The target is an effective electron mass of 0.62 mₑ, with a tolerance of 0.05 mₑ, among 12 crystals of space group I-4m2. Each candidate is calculated separately with PBE in GPAW.

The table lists the band gap for each candidate, as obtained in earlier calculations.

```
candidate   band gap (eV)
TaAlSi2O8             3.8
Be2HgTe2Se            0.7
Hf2SiPbO8             2.0
Al2InAs3              0.9
LaAlS3                0.5
HfSi2SnO8             2.7
YSc2InN4              0.8
CsAlH4                4.5
Ga2InN3               0.5
YScP2O8               4.2
CO2                   7.6
CaMgNCl               1.3
```

The choice follows a trend seen in earlier results for crystals of space group I-4m2: those with a larger band gap mostly have a larger effective electron mass as well.

The first candidate is YScP2O8, with an effective electron mass of 3.43 mₑ.

To bring the value down, the next candidate has a smaller band gap: LaAlS3 (0.5 eV). The result is 0.47 mₑ.

Linearly, the last two results point to a band gap near 0.7 eV. The next candidate is Be2HgTe2Se, whose band gap of 0.7 eV is nearest, and it gives 0.11 mₑ.

Be2HgTe2Se broke the rule of thumb and moved the result away from the target, so more than the band gap is involved. The search continues. Since the value falls short, a candidate with a larger band gap comes next. That is Hf2SiPbO8 (2.0 eV), which gives 0.60 mₑ.

This is close enough to 0.62 mₑ, and the search ends here after four runs.